For CsCl (CsCl type), the pressure is varied until the heat capacity at 300 K equals 27.0 J/(K·mol of atoms) within 0.1 J/(K·mol of atoms). Each run is a PBEsol calculation in Quantum ESPRESSO. Calculations can be carried out for 0, 1.5, 3, 4.5 and 6 GPa only, and at no other setting.

Run 1 at 3 GPa: 25.4 J/(K·mol of atoms).

The result is below the target. A second run at 1.5 GPa is needed to see which way to go, and it gives 25.9 J/(K·mol of atoms).

Continuing in the same direction, the run at 0 GPa gives 27.1 J/(K·mol of atoms).

The result meets the target of 27.0 J/(K·mol of atoms) within tolerance. The search ends after three runs.

Interpolated between runs, the value would be exactly 27.0 J/(K·mol of atoms) at roughly 0.13 GPa.